# Search among lead-doped crystals that contain phosphorus for a target substitution energy

For 10 lead-doped crystals that contain phosphorus, the question is which one has a substitution energy of 3.22 eV within 0.05 eV. Runs use PET-OMat-S with UPET 0.3.1, one crystal at a time.

Earlier calculations give the change in volume per atom of each candidate, listed below.

| candidate | crystal structure | defect | change in volume (%) |
|---|---|---|---|
| Ga2In5P7 | Imm2 | Pb-doped, cell of 28 atoms | 1.37 |
| In5As2P3 | Imm2 | Pb-doped, cell of 30 atoms | 1.20 |
| In5P3N2 | R3m | Pb-doped, cell of 30 atoms | 1.00 |
| Al4In4Sb3AsP4 | R3m | Pb-doped, cell of 32 atoms | 1.12 |
| AlP | zinc blende | Pb-doped, cell of 32 atoms | 1.85 |
| MgCuP | Pnma | Pb-doped, cell of 24 atoms | 9.37 |
| GaInAsP | Pmm2 | Pb-doped, −1% biaxial strain in the (001) plane, cell of 32 atoms | 0.70 |
| Al2GaInP4 | R3m | Pb-doped, cell of 32 atoms | 2.23 |
| SnSbPS6 | R3 | Pb-doped, cell of 36 atoms | 2.04 |
| Al2In3P5 | R3m | Pb-doped, cell of 30 atoms | 2.73 |

Within lead-doped crystals that contain phosphorus, earlier data link a larger change in volume per atom with a higher substitution energy in most cases. This guides the choice, and the rule is not applied beyond lead-doped crystals that contain phosphorus.

A first calculation for Pb-doped In5P3N2 yields 1.06 eV. Below target, so a larger change in volume per atom is needed. Pb-doped MgCuP, at 9.37 %, gives 3.19 eV. This matches the target of 3.22 eV within the tolerance, so the crystal is the one looked for.